## Searching crystals of space group P-3m1 that contain oxygen for the desired refractive index

This section follows a search through 12 crystals of space group P-3m1 that contain oxygen for a refractive index of 1.699, with a tolerance of 0.020, where each candidate was calculated in turn with PBEsol in VASP 6.6.1. The following table gathers the minimum direct gap of the candidates, taken from earlier calculations.

```
candidate	minimum direct gap (eV)
KAlMo2O8	3.94
Lu2SO2	3.05
Sr3SeO2	1.83
SrCa3Nb2O9	3.02
LaScAl2O6	3.89
Mg2TiO4	4.40
BaSr2O3	2.65
Al2GaInO6	2.78
La2SO2	3.17
Mg4ZnCdO6	2.19
Hf2GeO6	2.27
Mg2SiO4	4.68
```

Since earlier results for crystals of space group P-3m1 that contain oxygen mostly pair a larger minimum direct gap with a lower refractive index, candidates were chosen with this in mind.

Mg4ZnCdO6 is taken first, and its refractive index comes to 1.989.

Since the result lies above the target, the next candidate has a larger minimum direct gap. It is La2SO2, at 3.17 eV, and it gives 2.320.

That La2SO2 moves the result away from the target shows that the minimum direct gap is not the only factor at work, and the search carries on. Being too high, the result leads to Mg2TiO4, a candidate with a larger minimum direct gap of 4.40 eV. Its calculation gives 1.865.

To bring the value down, the search moves to a larger minimum direct gap and takes Mg2SiO4 (4.68 eV), which gives 1.690.

That matches 1.699 within the tolerance, so this crystal is the one being looked for.